### Finding the biaxial strain in the (001) plane at which Ge3Sn2Se5 (C2/m) reaches a wanted density

At which biaxial strain in the (001) plane does the density of Ge3Sn2Se5 (C2/m) reach 5.975 g/cm³, within 0.010 g/cm³? We answer this with PET-OMAD-S calculations in UPET. Runs can be performed at -2, -1, 0, +1 and +2 %, but not at any intermediate setting.

We start at 0 %, which gives 6.042 g/cm³. The value we have is too high, and stretching a crystal usually lowers its density. This places the next run at +1 %, which returns 5.979 g/cm³. This matches the target of 5.975 g/cm³ within the tolerance, so the search ends.